To find a basal-plane phonon-limited resistivity at 300 K of 15 μΩ cm, within 1 μΩ cm, among 11 crystals of space group P-3m1, I ran PBEsol calculations in the unnamed plane-wave code for one candidate after another.

Earlier calculations provide the Drude plasma energy for every candidate, as shown in the following table.

```
candidate  Drude plasma energy (eV)
VWC2                           5.03
AuPdSn2                        6.89
NiAuSn2                        6.37
Lu3Sb2S                        3.57
InAg2Au                        8.01
HfTa2C3                        6.21
CuAgSn2                        7.47
Zr2TaC3                        5.10
NiCuSn2                        7.05
AlCo2Si2                       4.47
NiAgSn2                        6.44
```

Among crystals of space group P-3m1, a higher Drude plasma energy has generally gone together with a lower basal-plane phonon-limited resistivity at 300 K in earlier results. The selection here is guided accordingly.

The calculation for NiAuSn2, the first candidate, gives 9 μΩ cm.

Since the result is below the target, I chose a crystal with a lower Drude plasma energy, namely VWC2 (5.03 eV), which gave 29 μΩ cm.

A linear estimate from the last two results points to a Drude plasma energy near 5.97 eV. The closest remaining candidate is HfTa2C3, at 6.21 eV, which gives 17 μΩ cm.

I have to report that the search did not turn up the crystal. From the data collected so far, and following the selection rule, its Drude plasma energy ought to lie between 6.21 eV and 6.37 eV. No candidate that has not yet been tried sits in that window. For reference, the closest result was 17 μΩ cm for HfTa2C3.